This part of the data set asks at which biaxial strain in the (100) plane the volume per atom of WMoSe4 (Pmma) reaches 20.9 Å³, within 0.1 Å³. The answer comes from calculations with MACE-MPA-0+D3(BJ) in MACE 0.3.16. Within this data set, results can only be looked up at -2, -1, 0, +1 and +2 %.

Starting at 0 %, the calculation gives 20.6 Å³. We know that stretching a crystal usually gives it more volume. With the value so far too low, the next run is placed at +1 %. It gives 20.9 Å³. This is within the tolerance, and the search ends after two runs.